We have 9 films that contain niobium. We want one with a density of states near the Fermi level of 0.347 states/eV per atom, give or take 0.020 states/eV per atom. Each candidate is calculated separately with PBE in VASP. Earlier calculations give the mean nearest-neighbour distance of each candidate. The table below lists these values.

```
candidate        crystal structure                     film  mean nearest-neighbour distance (Å)
ScNbSi2(010)                Pmc2_1                    5.2 Å                               2.5335
NbVC2(110)                  P4/mmm                    6.5 Å                               2.0972
Nb2Au5(001)                      –  12 Å, Nb at the surface                               2.8067
Ta4Nb2V3C9(001)                  –  14 Å, Nb at the surface                               2.1317
TaNbN2(11-20)                P-6m2                    5.9 Å                               2.1143
NbWO4(010)                    Cmmm                   14.2 Å                               1.9786
NbSiC2(11-20)                  R3m                    4.8 Å                               1.8945
NbW2Si6(100)                  C2/m                   16.0 Å                               2.5933
NbVP2(010)                    Imm2                    9.9 Å                               2.4164
```

Earlier results for films that contain niobium show a trend. Those with a larger mean nearest-neighbour distance mostly have a higher density of states near the Fermi level. We use this to guide our choice.

We start with Nb2Au5(001). The calculation gives 1.464 states/eV per atom.

The target is lower than this. We move to a crystal with a smaller mean nearest-neighbour distance. That is NbSiC2(11-20), at 1.8945 Å. The result is 0.272 states/eV per atom.

A straight line through the last two results puts the target at a mean nearest-neighbour distance of about 1.9519 Å. Of the remaining candidates, NbWO4(010) comes nearest (1.9786 Å), and it gives 0.487 states/eV per atom.

After three runs, the search has not found the crystal it was looking for. The search rule and the results so far both point to a mean nearest-neighbour distance between 1.8945 Å and 1.9786 Å. We checked the remaining candidates against this range. None of them falls inside it. For comparison, the closest result was 0.272 states/eV per atom, for NbSiC2(11-20).